### Screening crystals that contain zinc for a target formation energy

This search covers 11 crystals that contain zinc. It seeks a formation energy of -0.32 eV/atom (tolerance 0.06 eV/atom) and calculates it with PBEsol in VASP for one candidate at a time. The mean nearest-neighbour distance of each candidate, known from earlier calculations:

| candidate | mean nearest-neighbour distance (Å) |
|---|---|
| Mg7ZnS8 (Cmmm) | 2.562 |
| ZnHgS2 (P2) | 2.378 |
| CsZnAs3O6 (R3) | 1.907 |
| HfZn4SnO8 (F-43m) | 2.010 |
| ZnAl4CdO8 (Cm) | 1.912 |
| ZnSnSe2 (Pm) | 2.529 |
| Zn4CdO5 (Cm) | 1.992 |
| Zn2CdSeS2 (Imm2) | 2.385 |
| ZnWS4 (P2/c) | 2.280 |
| ZnCr4SnC2 (P-6m2) | 2.149 |
| ZnPb4Se5 (I-4m2) | 2.798 |

Guide for crystals that contain zinc, from earlier results: a larger mean nearest-neighbour distance mostly comes with a higher formation energy. Calculated first, HfZn4SnO8 has a formation energy of -1.87 eV/atom. To bring the value up, Mg7ZnS8 follows, whose mean nearest-neighbour distance of 2.562 Å is larger. Result: -1.37 eV/atom. Too low, so next is ZnPb4Se5, with its larger mean nearest-neighbour distance (2.798 Å). It comes out at -0.31 eV/atom. The match to -0.32 eV/atom identifies this crystal as the one sought. Three runs were made in all.